The aim of this search is to find the strain along [11-20] under uniaxial stress at which the volume per atom of CdAuSn2 (P-6m2) reaches 25.59 Å³, within 0.01 Å³. Each setting is checked by a calculation with SevenNet-l3i5 in SevenNet. The available settings are -2.4, -1.2, 0, +1.2 and +2.4 %, and runs at any other setting are not possible.

The first run, at 0 %, gives 25.64 Å³. It is known that stretching a crystal usually gives it more volume. With the value so far too high, the workflow continues on the side this indicates and calculates -1.2 %, which yields 25.62 Å³. A linear estimate based on the last two runs gives about -3.0 %, and the run at the nearest available setting, -2.4 %, results in 25.59 Å³. Since the result falls inside the tolerance, the search is complete after three runs.